We search 11 crystals of three elements for one with a maximum zone-centre phonon frequency without LO shift of 269.2 cm⁻¹, within 20.0 cm⁻¹, and calculate the maximum zone-centre phonon frequency without LO shift with r2SCAN in the unnamed code for one candidate at a time. Earlier calculations give the bulk modulus for each candidate, as the table lists.

| candidate | structure | bulk modulus (GPa) |
|---|---|---|
| InAlN2 | P3m1 | 168 |
| Ta3WC2 | P3m1 | 286 |
| HfGeO4 | I4_1md | 225 |
| CdSiAs2 | I-42d | 68 |
| TiAlCu2 | P4mm | 139 |
| KTaO3 | cubic perovskite | 209 |
| NaMgF3 | cubic perovskite | 79 |
| Mg2Ni3B | R-3m | 152 |
| Sc3GaAs4 | P3m1 | 60 |
| CuAg2Sn | I-4m2 | 96 |
| ZnSiN2 | R3m | 189 |

The search relies on earlier results for crystals of three elements, in which a higher bulk modulus mostly comes with a higher maximum zone-centre phonon frequency without LO shift. Our first calculation, for Ta3WC2, yields a maximum zone-centre phonon frequency without LO shift of 662.4 cm⁻¹. Too high. We therefore turn to InAlN2, whose bulk modulus is lower at 168 GPa, and obtain 723.6 cm⁻¹. Against the rule of thumb, InAlN2 takes us further from the target. The bulk modulus is clearly not all that counts, and we go on. We are above the target and move to a lower bulk modulus: Sc3GaAs4, at 60 GPa, yields 277.4 cm⁻¹. This crystal meets the criterion, and the search closes.